The study seeks the pressure at which Cu (fcc) has a lattice parameter a of 3.594 Å, within 0.002 Å. We run PBE in SIESTA to find it. Runs are available at 0, 1.5, 3 and 4.5 GPa and at no other setting.

The search begins at 0 GPa, which gives 3.624 Å. With the value too high, the study turns to the side that the physics favours, because pressure usually shortens the lattice parameters. It runs 1.5 GPa and obtains 3.612 Å.

Since the last step goes the right way but stops short, we move on to 3 GPa and get 3.603 Å. The last two runs define a straight line that hits the target at about 4.5 GPa. We calculate at the nearest available setting, 4.5 GPa, which gives 3.594 Å. The value is close enough to the target, so the search concludes after four runs.

We collect all runs in the following table, in the order in which they are made.

| pressure (GPa) | a (Å) |
|---|---|
| 0 | 3.624 |
| 1.5 | 3.612 |
| 3 | 3.603 |
| 4.5 | 3.594 |